Among 13 crystals of space group Cm, I looked for one with a formation energy of -0.959 eV/atom, give or take 0.100 eV/atom. Each candidate was calculated separately with MACE-MPA-0 in MACE 0.3.16.

For each candidate, the mean nearest-neighbour distance is already available from earlier calculations:

```json
[
  {"candidate": "Mg2ZnCd3Te2Se4", "mean nearest-neighbour distance (Å)": 2.628},
  {"candidate": "YGaN2", "mean nearest-neighbour distance (Å)": 2.058},
  {"candidate": "BaCaZrNbO6", "mean nearest-neighbour distance (Å)": 2.158},
  {"candidate": "ScInS3", "mean nearest-neighbour distance (Å)": 2.547},
  {"candidate": "GeSnSb2TeSe4", "mean nearest-neighbour distance (Å)": 2.706},
  {"candidate": "Al3InSbAs3", "mean nearest-neighbour distance (Å)": 2.524},
  {"candidate": "MgZn2CdS4", "mean nearest-neighbour distance (Å)": 2.401},
  {"candidate": "La4Te3SO4", "mean nearest-neighbour distance (Å)": 2.475},
  {"candidate": "Al3In2As4P", "mean nearest-neighbour distance (Å)": 2.471},
  {"candidate": "MgTiO3", "mean nearest-neighbour distance (Å)": 1.944},
  {"candidate": "Si3Sn2C", "mean nearest-neighbour distance (Å)": 2.161},
  {"candidate": "LaY2Al3O9", "mean nearest-neighbour distance (Å)": 1.911},
  {"candidate": "AlGaCd3SnO8", "mean nearest-neighbour distance (Å)": 2.022}
]
```

Among crystals of space group Cm, the earlier data show mean nearest-neighbour distance and formation energy mostly rising together: a larger mean nearest-neighbour distance usually means a higher formation energy. The choice of candidates follows that.

1. The first calculation is for LaY2Al3O9. It gives -3.244 eV/atom.
2. Since the result is below the target, I picked a crystal with a larger mean nearest-neighbour distance, Al3In2As4P with 2.471 Å, and got -0.385 eV/atom.
3. Drawing a straight line through the previous two points, the target should be near a mean nearest-neighbour distance of 2.359 Å. The nearest remaining candidate is MgZn2CdS4, at 2.401 Å, which gives -0.909 eV/atom.

This crystal fits -0.959 eV/atom, which means the search is over after three runs.